In this exercise, we look for the strain along [0001] under uniaxial stress at which Zr5CuSn3 (P6_3/mcm) has a density of 7.59 g/cm³, to within 0.01 g/cm³. The calculations use r2SCAN in VASP. The settings you can choose from are -1.5, 0, +1.5 and +3 %, and nothing in between can be run.

At 0 %, the first calculation gives 7.64 g/cm³. The current value is too high. We know that stretching a crystal usually lowers its density. That points to +1.5 % as the next setting, and it gives 7.57 g/cm³. So 0 % and +1.5 % bracket the target of 7.59 g/cm³, yet neither result is close enough. The nearer one is +1.5 %, giving 7.57 g/cm³. If we draw a straight line between the two results, it reaches the target at roughly +1.1 %.